### Selection among crystals of space group P3m1 by effective electron mass

The aim is to identify, among 14 crystals of space group P3m1, a crystal whose effective electron mass is 0.124 mₑ within 0.008 mₑ. Candidates are calculated sequentially with PW91, using SIESTA.

Earlier calculations give the following values of minimum direct gap for the candidates.

```
candidate   minimum direct gap (eV)
ScGaSb2                         0.4
ScGaN2                          2.2
AlGaInN3                        0.7
Cd6SeS5                         0.9
GaAl3N4                         3.2
Sc2Al3GaN6                      2.0
ScGaAs2                         0.7
Si2SnC3                         2.5
SrGaSiH                         1.0
Mg3CdO4                         1.2
Mg2AsI                          1.5
Mg3TeSeS                        1.5
Zn6SeS5                         1.7
AlGa2N3                         2.2
```

The selection relies on a trend seen in earlier results for crystals of space group P3m1: a larger minimum direct gap mostly accompanies a larger effective electron mass.

1. For the first candidate, ScGaSb2, the effective electron mass comes out as 0.072 mₑ.
2. This is below the target, so a crystal with a larger minimum direct gap is taken next: AlGaInN3, with a minimum direct gap of 0.7 eV. It gives 0.119 mₑ.

The value is within the tolerance of the target, so this is the crystal that was looked for, and two runs were needed.